## Determination of the share of As replaced by Sb at which InAs (zinc blende) attains a specified lattice parameter a

This entry documents a search for the share of As replaced by Sb at which InAs (zinc blende) attains a lattice parameter a of 6.6287 Å (tolerance 0.0200 Å), using PBE in the unnamed code. Calculations are available only at the following settings: 0, 25, 50, 75 and 100 %.

At 50 %, the initial calculation yields 6.4144 Å.

Being too low, the result calls for a second run. With no direction known from one run, 25 % is chosen, giving 6.3020 Å.

A straight line through the last two runs reaches the target at about 98 %. The nearest available setting is 100 %, which gives 6.6369 Å.

This is within the tolerance, and the search ends here.

The table below summarises the runs described above, listed in the sequence in which they were made.

```
share replaced (%)	a (Å)
50	6.4144
25	6.3020
100	6.6369
```